**Selection among crystals of space group R-3 by volume per atom**

This memo records a search among 12 crystals of space group R-3 for a volume per atom of 10.31 Å³ within 0.60 Å³, calculating one candidate at a time with SevenNet-l3i5+D3(BJ) in SevenNet 0.13.0. For guidance, the already known mean atomic mass of the candidates is tabulated below.

| candidate | mean atomic mass (u) |
|---|---|
| MgGeO3 | 28.99 |
| GaInO3 | 46.51 |
| Li8SnO6 | 18.01 |
| ZrHf2Se6 | 102.45 |
| Al2O3 | 20.39 |
| KSbO3 | 41.77 |
| Na2NbSbO6 | 35.66 |
| La4ZrSi2O12 | 47.11 |
| SiSbS3 | 49.20 |
| Li8PbO6 | 23.91 |
| SiSbTe3 | 106.53 |
| ZnCdC2O6 | 29.78 |

Among crystals of space group R-3, mean atomic mass and volume per atom mostly rise together in earlier results: a higher mean atomic mass goes with a larger volume per atom. The search uses this.

Candidate 1: SiSbTe3. Result: 30.67 Å³. The last value is too high. Moving to a lower mean atomic mass, the next candidate is Al2O3, with 20.39 u. It gives 9.00 Å³. From a straight line through the two latest results, the target corresponds to a mean atomic mass of about 25.60 u. The next candidate is Li8PbO6, at 23.91 u, with a result of 9.11 Å³. To raise the value, a crystal with a higher mean atomic mass is taken: ZnCdC2O6, at 29.78 u. Its result is 10.64 Å³. This crystal meets the target of 10.31 Å³ within tolerance. The search ends after four runs.